The question is at which strain along [11-20] under uniaxial stress the mean nearest-neighbour distance of HfTaMoC3 (P-3m1) reaches 2.224 Å, within 0.001 Å. Calculations with r2SCAN in VASP 6.6.1 answer it. Runs can be carried out at -2.25, -1.5, -0.75 and 0 % and at no other settings.

The search starts at -0.75 %. The result is 2.219 Å.

At this point the value is too low. The relevant fact is that stretching a crystal usually moves its atoms apart. This points to 0 % as the next setting. The run gives 2.224 Å. This value is close enough to 2.224 Å. The search ends after two runs.